### The minimum direct gap of SrTiO3 (cubic perovskite) as a function of biaxial strain in the (001) plane, and where it hits the target

At which biaxial strain in the (001) plane does the minimum direct gap of SrTiO3 (cubic perovskite) reach 1.99 eV, within 0.01 eV? We answer this with PBEsol calculations in FLEUR MaX-R8.1. We can only run the calculations at 0, +1.5, +3 and +4.5 %.

Run one is at 0 %. It gives 2.18 eV.

The value from the first run, made at the extreme setting, is too high. With only one direction left, we take +3 % next. The result is 2.06 eV.

From the last two runs, a linear estimate points to +4.8 %. Rounding to the nearest available setting, we run at +4.5 % and obtain 2.00 eV.

The value lies within the tolerance of the target, so no further runs are needed.